The task: find, among 8 crystals of space group P4/mmm, a crystal whose band gap equals 1.1 eV to within 0.1 eV. HSE06 calculations in the unnamed code handle one candidate at a time. For each candidate, the mean atomic mass is already known:

| candidate | mean atomic mass (u) |
|---|---|
| Sr2SO | 55.82 |
| Sn2TeS | 99.27 |
| K2PdCl4 | 46.63 |
| KYSe2 | 71.49 |
| Li2BrF | 28.20 |
| CuAu | 130.26 |
| Ba2SeO | 92.41 |
| Sr2SeO | 67.55 |

For crystals of space group P4/mmm, earlier results link a higher mean atomic mass mostly to a smaller band gap. We pick candidates with this in mind. We start with Li2BrF, which gives 6.8 eV. We need a higher mean atomic mass and take Sn2TeS, with 99.27 u. It returns 0.4 eV. A straight line through the last two results places the target at a mean atomic mass of about 91.50 u. Among the remaining candidates, Ba2SeO comes nearest, with 92.41 u, and gives 2.5 eV. The search uses three runs in total. Its results and its guiding rule narrow the mean atomic mass down to the range between 92.41 u and 99.27 u. The list of untried candidates contains nothing in that range, so we end the search with Sn2TeS as the closest case, at 0.4 eV.